Here the question is which of 11 crystals that contain rubidium has a maximum zone-centre phonon frequency without LO shift of 234.7 cm⁻¹, within 10.0 cm⁻¹. To answer it, I calculate the maximum zone-centre phonon frequency without LO shift with PBEsol in the unnamed code, one crystal at a time.

Earlier calculations give the mean nearest-neighbour distance of each candidate, listed in the table below.

```
candidate         structure  mean nearest-neighbour distance (Å)
RbNaBi2F8              P2/m                                 2.36
RbAg2I3                Cmcm                                 2.97
Rb2AgPdF6            I4/mmm                                 2.27
RbPbI3                 Cmcm                                 3.28
RbKCuBr4              I-4m2                                 2.67
RbKPb2I6             P4/mmm                                 3.38
RbGaSbH                P3m1                                 2.16
RbTlTe                 Pnma                                 3.31
RbFe2Bi2             I4/mmm                                 2.80
Rb4Br3Cl              Im-3m                                 3.49
RbZnF3     cubic perovskite                                 2.22
```

Within crystals that contain rubidium, the earlier data show that a larger mean nearest-neighbour distance usually means a lower maximum zone-centre phonon frequency without LO shift. This guides which crystal I look at next.

The first candidate is RbGaSbH. Its maximum zone-centre phonon frequency without LO shift comes out as 1560.7 cm⁻¹.

To bring the value down, I go to a crystal with a larger mean nearest-neighbour distance: Rb4Br3Cl (3.49 Å). It gives 98.7 cm⁻¹.

Fitting a straight line through the two latest results, I estimate a mean nearest-neighbour distance of about 3.37 Å. No remaining crystal is closer than RbKPb2I6, with 3.38 Å, which gives 120.7 cm⁻¹.

If I draw a straight line through the last two results, the target falls at a mean nearest-neighbour distance of about 2.81 Å. The closest remaining candidate is RbFe2Bi2, at 2.80 Å, and it yields 236.0 cm⁻¹.

This candidate is the one I wanted, found after four runs.